At what biaxial strain in the (001) plane does the bulk modulus of B2AsN (P-4m2) reach 182 GPa, to within 2 GPa? We answer this with calculations using PBEsol in Quantum ESPRESSO 7.5. Only the settings -2, -1, 0, +1 and +2 % are open to calculation, and no values in between can be tried.

Starting at 0 %, we find 206 GPa. The value is too high, but from one run we cannot tell the direction. So we try -2 %, which gives 232 GPa. By a straight-line estimate from the two latest runs, we need about +1.8 %. The closest setting is +2 %, which gives 183 GPa. That is close enough to the target of 182 GPa, so we stop.